At which share of Li replaced by Na would the mean nearest-neighbour distance of Li (bcc) come to 3.540 Å, within 0.030 Å? We answered this with PBE runs in VASP. Runs were possible only at 0, 25, 75 and 100 %.

The first run, at 100 %, gave 3.612 Å. Because the first run, at an extreme setting, already gave a value that was too high, the search could only move in one direction. 25 % came next and gave 3.166 Å. With the target between the values at 25 % and 100 %, the next choice was 75 %. This gave 3.473 Å. The target of 3.540 Å fell between the results of two adjacent settings, 75 % and 100 %. Neither was within the tolerance, so the search found no setting. The closest result, 3.473 Å, came from 75 %. A linear estimate placed the target near 87 %.